For Si2Ge (I-4m2), the strain along [001] under uniaxial stress that brings the maximum zone-centre phonon frequency without LO shift to 511 cm⁻¹ within 1 cm⁻¹ was sought through calculations with Tersoff in LAMMPS 22 Jul 2025. No settings other than -2, -1, 0, +1 and +2 % can be used in the calculations.

The calculation at 0 %, the first of the series, gave 514 cm⁻¹.

As the value was too high and the direction of change was not yet known, a second run was made at −1 %. It gave 517 cm⁻¹.

According to a straight line through the two latest results, the target lies at about +1.0 %. At +1 %, the nearest possible setting, 511 cm⁻¹ was obtained.

The value agrees with the target of 511 cm⁻¹ within the tolerance, and the search was therefore stopped after three runs.

The table below gives every run in the sequence in which it was carried out.

| strain (%) | max. phonon at Γ, no LO shift (cm⁻¹) |
|---|---|
| 0 | 514 |
| −1 | 517 |
| 1 | 511 |